# Determination of the biaxial strain in the (001) plane at which ScAlN2 (P-4m2) attains a specified minimum direct gap

Calculations with LDA, carried out in CP2K, were used to determine the biaxial strain in the (001) plane at which the minimum direct gap of ScAlN2 (P-4m2) equals 2.76 eV within 0.01 eV. Calculations are available only at the following settings: -1, 0, +1 and +2 %.

The first run, at 0 %, gives 2.81 eV. The result lies above the target. To establish the direction, a second calculation is performed at +1 %, which yields 2.77 eV. The search therefore ends, having required two runs in total.